Candidates from 8 films with (11-20) faces that contain sulfur are calculated one by one with PBE in PySCF until one has an ionisation energy of 5.637 eV within 0.040 eV. Prior to these calculations, the structures were relaxed with PBEsol. The band gap of each candidate, known from earlier calculations, is listed below.

```
candidate       crystal structure                    film  band gap (eV)
Pb2TeS(11-20)                R-3m                   4.4 Å            1.5
CdHgTeS(11-20)                  –  8 Å, Te at the surface            1.6
Sn2TeS(11-20)                R-3m                   4.3 Å            1.1
Cd2SeS(11-20)                   –  8 Å, Se at the surface            1.9
CdHgS2(11-20)                 R3m                   8.3 Å            1.2
TlBiS2(11-20)                R-3m                   8.2 Å            1.4
SnPbTeS(11-20)                R3m                   6.5 Å            0.3
Cd2TeS(11-20)                P3m1                   6.5 Å            1.9
```

Earlier results for films with (11-20) faces that contain sulfur show that those with a larger band gap mostly have a higher ionisation energy, which guides the choice.

TlBiS2(11-20) comes first and gives 4.699 eV. Too low. The next candidate has a larger band gap: Cd2TeS(11-20), at 1.9 eV, gives 5.610 eV. This is within tolerance: Cd2TeS(11-20) gives 5.610 eV, found in two runs.